## The volume per atom of Mo2TeS3 (P3m1) as a function of strain along [0001] under uniaxial stress

The aim is to find the strain along [0001] under uniaxial stress that brings the volume per atom of Mo2TeS3 (P3m1) to 18.67 Å³, within 0.02 Å³. Each run is a PET-OMat-S+D3(BJ) calculation in UPET. For reference, the available settings are -1.5, -0.75, 0, +0.75 and +1.5 %, and no others.

At 0 %, the first calculation yields 18.91 Å³. The current value is too high. From physics, stretching a crystal usually gives it more volume, so the search steps to -1.5 %. This gives 18.66 Å³. The value is now close enough to 18.67 Å³, and the search ends after two runs. By interpolation, the value would equal 18.67 Å³ at about -1.440 %.